Search over 15 crystals of space group P4/nmm that contain fluorine for a volume per atom of 20.616 Å³, within 0.300 Å³. Method: PBEsol. Program: GPAW. One candidate per run. The table lists the mean atomic mass of all candidates, known beforehand.

```json
[
  {"candidate": "BaMnAsF", "mean atomic mass (u)": 72},
  {"candidate": "BaCdSbF", "mean atomic mass (u)": 98},
  {"candidate": "CaHF", "mean atomic mass (u)": 20},
  {"candidate": "In2BiF", "mean atomic mass (u)": 114},
  {"candidate": "SrCdBiF", "mean atomic mass (u)": 107},
  {"candidate": "SrCdSbF", "mean atomic mass (u)": 85},
  {"candidate": "SrClF", "mean atomic mass (u)": 47},
  {"candidate": "SnClF", "mean atomic mass (u)": 58},
  {"candidate": "SrAgTeF", "mean atomic mass (u)": 86},
  {"candidate": "In2AsF", "mean atomic mass (u)": 81},
  {"candidate": "CaAgTeF", "mean atomic mass (u)": 74},
  {"candidate": "BaMnPF", "mean atomic mass (u)": 61},
  {"candidate": "CaClF", "mean atomic mass (u)": 32},
  {"candidate": "BaCdAsF", "mean atomic mass (u)": 86},
  {"candidate": "BaCdBiF", "mean atomic mass (u)": 119}
]
```

The choice follows a trend seen in earlier results for crystals of space group P4/nmm that contain fluorine. There, a higher mean atomic mass mostly means a larger volume per atom.

Run 1 is SrClF. Its volume per atom comes out as 19.281 Å³.

The result is below the target. SnClF has a higher mean atomic mass (58 u) and is tried next. It gives 18.934 Å³.

The rule of thumb fails for SnClF. Its result lies further from the target. Other things than the mean atomic mass matter too. Search continues. Being too low, this value points to a crystal with a higher mean atomic mass. BaMnAsF, with 72 u, is calculated next and gives 20.517 Å³.

This crystal meets the target. Done.